Among 12 films that contain bismuth, we seek one with an ionisation energy of 2.85 eV, allowing a deviation of 0.20 eV. Each candidate is calculated separately with r2SCAN, using VASP. Earlier calculations give the mean nearest-neighbour distance of each candidate, and these values are listed in the following table.

```
candidate	crystal structure	film	mean nearest-neighbour distance (Å)
KBiS2(11-20)	R-3m	4.2 Å	2.677
BiVO4(001)	I4_1/a	8.7 Å	1.830
BiSI(010)	Pnma	8.3 Å	2.682
Na3Bi(0001)	P6_3/mmc	4.8 Å	3.087
Al2InBi2As(010)	Cm	4.5 Å	2.554
YPtBi(110)	half-Heusler	4.8 Å	2.712
KMgBi(100)	P4/nmm	7.3 Å	3.126
NbVBi2O8(100)	I-4m2	7.4 Å	1.856
CdBiS2Br(010)	C2/m	4.0 Å	2.580
Ba2TaBiO6(010)	C2/m	12.2 Å	2.128
CsNa2Bi(110)	Heusler	8.6 Å	3.405
Bi2TeO2(101)	I4/mmm	11.4 Å	2.395
```

In earlier results for films that contain bismuth, a lower ionisation energy mostly appears together with a larger mean nearest-neighbour distance, and the search used this relation to decide which candidates to calculate.

1. For KBiS2(11-20), the first crystal tried, the result is 4.65 eV.
2. The result is too high. A crystal with a larger mean nearest-neighbour distance is chosen next, namely KMgBi(100), with 3.126 Å, and the calculation gives 3.69 eV.
3. To bring the value down, the search turns to CsNa2Bi(110), which has a larger mean nearest-neighbour distance of 3.405 Å. Its result is 2.82 eV.

This crystal is the one that was looked for, and the search stopped here.